### The longitudinal speed of sound of crystals of four elements and the search for a target value

Among 11 crystals of four elements, we look for one whose longitudinal speed of sound comes to 3.8 km/s, with a tolerance of 0.1 km/s. We compute the longitudinal speed of sound candidate by candidate, using MACE-MPA-0 in MACE. Each candidate comes with a known mean atomic mass, listed in the table below.

| candidate | mean atomic mass (u) |
|---|---|
| CrFeNiPt (Pmm2) | 90.4 |
| La4AlGa3O12 (R-3) | 49.2 |
| Y2NbBiO7 (Imma) | 53.8 |
| TiTa2Co8W (P3m1) | 88.8 |
| Sr2LaTaP4 (C2/m) | 77.4 |
| Al3CuP2Te2 (P-4m2) | 57.7 |
| Ga2In3Sb4As (R3m) | 104.6 |
| Nb2MnCrP2 (Pmn2_1) | 59.1 |
| HfTaNb2C4 (P4/mmm) | 74.2 |
| AlGa2In2Sb5 (Cm) | 100.5 |
| La2ScAlO6 (Fm-3m) | 44.6 |

Earlier results show a trend for crystals of four elements. When their mean atomic mass is higher, their longitudinal speed of sound is mostly lower, so I let this guide the choice.

Our first calculation treats La2ScAlO6 and gives a longitudinal speed of sound of 7.0 km/s. Since the last value is too high, the next candidate is CrFeNiPt, with a higher mean atomic mass of 90.4 u. We obtain 4.9 km/s. With the result above the target, we turn to a higher mean atomic mass. The candidate Ga2In3Sb4As has a mean atomic mass of 104.6 u and gives 3.6 km/s. A straight line through the last two results places the target at a mean atomic mass of about 102.4 u. Of the remaining candidates, AlGa2In2Sb5 comes closest (100.5 u), and it gives 3.8 km/s. The search stops here, after four runs, because this crystal meets the target closely enough.